A minimum optical phonon frequency of 340.25 cm⁻¹, to within 6.00 cm⁻¹, is sought among 14 crystals that contain magnesium. One candidate at a time is calculated with PBE in VASP. Earlier calculations have given the bulk modulus for every candidate. These values are collected below.

| candidate | bulk modulus (GPa) |
|---|---|
| Mg4SnN4 (P-43m) | 109.29 |
| Mg2Cd2TeSe3 (Cm) | 41.84 |
| MgHfAs2 (I-42d) | 53.28 |
| MgZnSn2O6 (R3) | 141.41 |
| K2Mg2SbP (P3m1) | 21.22 |
| Mg3In (Cu3Au type) | 39.62 |
| MgBe3O4 (I-42m) | 179.38 |
| Mg2ZnCdTe4 (Pm) | 36.23 |
| MgZn2CdO4 (Pm) | 113.85 |
| SrMgS2 (R-3m) | 59.03 |
| MgZnCdO3 (Imm2) | 111.31 |
| Mg2ZnCdO4 (Pm) | 110.37 |
| MgCdSn2O6 (R3) | 132.04 |
| MgCd2SeS2 (P3m1) | 50.69 |

In earlier results for crystals that contain magnesium, the bulk modulus and the minimum optical phonon frequency mostly rise together: a higher bulk modulus is accompanied by a higher minimum optical phonon frequency. The choice of candidates follows this trend.

The first crystal calculated is SrMgS2, with a minimum optical phonon frequency of 128.73 cm⁻¹. Since the result is too low, a higher bulk modulus is required. The candidate MgBe3O4 (179.38 GPa) gives 339.58 cm⁻¹. The crystal looked for is thus identified, its result matching the target of 340.25 cm⁻¹.